### What biaxial strain in the (0001) plane gives Nb2PbO6 (R3) the effective hole mass we want?

At which biaxial strain in the (0001) plane does the effective hole mass of Nb2PbO6 (R3) reach 2.18 mₑ, give or take 0.02 mₑ? Calculations with PBE in Quantum ESPRESSO can answer that. The possible settings are -0.5, 0, +0.5 and +1 %. Runs at other values are not an option.

A first calculation at +0.5 % yields 2.31 mₑ. That is too high, and a single run does not show which way to go, so the next run is at -0.5 %. It gives 2.17 mₑ.

This is close enough to the target of 2.18 mₑ, and the search stops. If we interpolate between the runs, exactly 2.18 mₑ falls at about -0.429 %.